The lattice parameter c of La2AlRuO6 (P4/mmm) should come to 7.6806 Å, within 0.0070 Å. I searched for the pressure that does this, using PET-OMAD-S in UPET 0.3.1. The calculations can only be done at 0, 3, 6 and 12 GPa, so those are the values to pick from.

I started at 0 GPa. That gave 7.7231 Å.

So far the value is too high. Since pressure usually shortens the lattice parameters, the next setting should be 3 GPa. It gives 7.6851 Å. This lies within the tolerance of the target. The search took two runs.